Our question concerns WMoSe2S2 (P3m1): for which biaxial strain in the (0001) plane is its minimum direct gap equal to 1.231 eV, within a tolerance of 0.010 eV? We answer it by calculation, using GPAW 26.7.0 with PBE+D3(BJ). It should be kept in mind that runs are possible at 0, +1, +2 and +3 % and at no other settings.

A first calculation is made at 0 %. The result is 1.435 eV. Since the first run sat at the edge of the available settings and its value was too high, the remaining settings all lie on one side. Of these, +1 % is tried next and gives 1.332 eV. If we draw a straight line through the last two runs, it meets the target at roughly +2.0 %. We therefore take the nearest available setting, +2 %, and obtain 1.236 eV. This lies within the tolerance, and we stop the search at this point.